We seek, among 12 crystals that contain carbon, a crystal with an elastic constant C13 of 112.4 GPa. A deviation of 5.0 GPa is accepted. Each candidate is calculated separately with MACE-MPA-0, using MACE. Earlier calculations give the volume per atom for every candidate. The following table lists them.

```
candidate   structure  volume per atom (Å³)
Mn6InGeC2      P4/mmm                 12.07
Ti3Al2W3C4       P3m1                 12.31
Si8SnC            R3m                 19.79
Zr2Ti2CN3        R-3m                 11.06
ZrHfC2         P4/mmm                 12.89
TaWSiC            R3m                 13.36
ZrSiC2         P6_3mc                 13.51
AlWMoC           P3m1                 13.14
Ga2CS             R3m                 15.93
Ge2SnC            R3m                 19.52
TiTaNb2C3         R3m                 12.34
TaVC             P3m1                 12.59
```

The choice is guided by a trend. For crystals that contain carbon, those with a larger volume per atom mostly show a lower elastic constant C13.

The search starts with Ti3Al2W3C4, which gives 157.8 GPa. Too high. We move to a larger volume per atom and select Ga2CS, with 15.93 Å³. There the value is 26.1 GPa. On a linear estimate, the target corresponds to a volume per atom of about 13.56 Å³. The nearest remaining candidate is ZrSiC2, with a volume per atom of 13.51 Å³. It yields 113.4 GPa. With 113.4 GPa for ZrSiC2, the target is met. The search is finished after three runs.